For AlGa2N3 (Imm2), we look for the thickness of a film with (010) faces giving a mean nearest-neighbour distance of 1.904 Å, accepting results within 0.002 Å. The calculations use MACE-MPA-0 in MACE. The workflow supports runs at the following settings only: 4.8, 9.5, 14.3 and 19.1 Å.

The search begins with a run at 4.8 Å. The result is 1.857 Å.

With the first run at the limit of the range giving too low a value, the remaining settings all lie on one side of it. Of these, 14.3 Å is taken next. The result is 1.904 Å.

With this value inside the tolerance, the workflow finishes.